For YScGa2O6 (P2_1/c), we look for the biaxial strain in the (001) plane that brings the mean nearest-neighbour distance to 1.8908 Å, within 0.0010 Å. Each setting is calculated with PBEsol, using VASP 6.6.1. The available settings are -3, -2, -1 and 0 %. Runs at other values are not possible.

A first calculation at 0 % gives 1.9107 Å.

The value so far is too high. Since stretching a crystal usually moves its atoms apart, the next setting should lie on the side that corrects this, so the next run uses -2 %. It gives 1.8948 Å.

The change went the right way, so we go on to -3 %. The result is 1.8876 Å.

Since -3 % and -2 % are adjacent settings and the target 1.8908 Å lies between their results, the search cannot go further. Neither result is within the tolerance. The closer is -3 %, giving 1.8876 Å. A linear estimate between the two places the target at roughly -2.6 %.